At what biaxial strain in the (100) plane does the strain normal to the plane of Nb2O5 (C2/m) reach 1.3 %, within 0.1 %? We answer this with PBEsol calculations in the unnamed plane-wave code. Pick from -1.5, -0.75, +0.75 and +1.5 %. Those are the only settings we can run.

The first run, at +0.75 %, gives -0.6 %.

The last value was too low. Since a crystal that is stretched in a plane usually gets thinner across it, the right move is toward -1.5 %. The result there is 1.4 %. That is within the tolerance, so the search stops here.